Problem: find a crystal among 12 crystals that contain bismuth with a minimum direct gap of 1.162 eV, within 0.050 eV. Method: calculate the minimum direct gap with optB88-vdW in VASP 6.6.1, candidate by candidate.

For each candidate the volume per atom is already known from earlier calculations:

| candidate | structure | volume per atom (Å³) |
|---|---|---|
| Ge2BiSbS5 | P3m1 | 23.4 |
| GeBi3SbS7 | P3m1 | 25.2 |
| GeBi2Te4 | R-3m | 33.4 |
| Ba2ScBiO6 | R-3 | 15.0 |
| GeBi2Te4 | R3m | 34.2 |
| ZnBiAsSe | R3m | 29.9 |
| Bi2Se3 | R-3m | 29.5 |
| Sn2Bi2O7 | Fd-3m | 14.0 |
| SnBiSbTe4 | R3m | 34.1 |
| LiMgBi | half-Heusler | 26.4 |
| Bi2SO2 | Pnnm | 18.1 |
| Li3Bi | Fm-3m | 18.7 |

The choice is guided by earlier results for crystals that contain bismuth, in which a larger volume per atom mostly comes with a smaller minimum direct gap. The search starts with ZnBiAsSe, which gives 0.641 eV. The result is below the target. We therefore turn to a crystal with a smaller volume per atom, namely GeBi3SbS7 (25.2 Å³), and obtain 0.577 eV. With GeBi3SbS7, the value moved away from the target instead of towards it. This shows that the volume per atom does not settle the matter alone, and the search continues. Since the value is too low, we choose Li3Bi, whose volume per atom is smaller, at 18.7 Å³. Its result is 1.184 eV. The search is therefore complete after three runs, and this crystal is the answer.